# The film height of HfO2 (single layer) as a function of biaxial strain in its plane, and where it meets the target

To see at which biaxial strain in its plane HfO2 (single layer) attains a film height of 1.911 Å, within 0.006 Å, we run a sequence of calculations with PBE in GPAW 26.7.0. It is worth stating the constraint explicitly: the only settings available for runs are -1.2, 0, +1.2 and +2.4 %.

We begin at 0 % and obtain 1.944 Å.
That is too high, and from one run we cannot tell which way to go. So we try -1.2 % as well, which gives 1.982 Å.
A straight line through the last two runs reaches the target at about +1.0 %. The nearest available setting is +1.2 %, and it gives 1.907 Å.
This result is within the tolerance, so the search is finished.